# Determination of the strain along [0001] under uniaxial stress required for a target mean nearest-neighbour distance in In2AsP (P3m1)

For In2AsP (P3m1), the strain along [0001] under uniaxial stress required to bring the mean nearest-neighbour distance to 2.5634 Å, within 0.0006 Å, was established by a series of PBEsol calculations with VASP. The search is limited to the values -1.5, -1, -0.5 and 0 %, at which calculations can be performed.

At 0 %, a value of 2.5719 Å was obtained. The value obtained so far was too high. Since stretching a crystal usually moves its atoms apart, the search moved to -0.5 %, which gave 2.5686 Å. From a straight line through the two most recent points, the target is expected at about -1.29 %. The run at -1.5 %, the nearest available setting, yielded 2.5623 Å. As the results at -1.5 % and -0.5 % enclose the target, the next calculation was carried out at -1 %, which gave 2.5654 Å. The target of 2.5634 Å falls between the results obtained with -1.5 % and -1 %, which are neighbouring settings, yet neither result lies within the tolerance. The nearer value, 2.5623 Å, corresponds to -1.5 %. An estimate of approximately -1.32 % is obtained by linear interpolation.